Using SevenNet-0 in SevenNet, we vary the biaxial strain in the (0001) plane for CaPd5 (P6/mmm) until its mean nearest-neighbour distance comes to 2.777 Å, within 0.003 Å. We can run the calculations at -1.6, -0.8, 0, +0.8 and +1.6 %, and at no other settings.

The first run, at 0 %, gives 2.762 Å. So far the result is too low, and stretching a crystal usually moves its atoms apart. That points to +0.8 % as the next setting. It gives 2.776 Å. The result lies within the tolerance, and the search is done after two runs.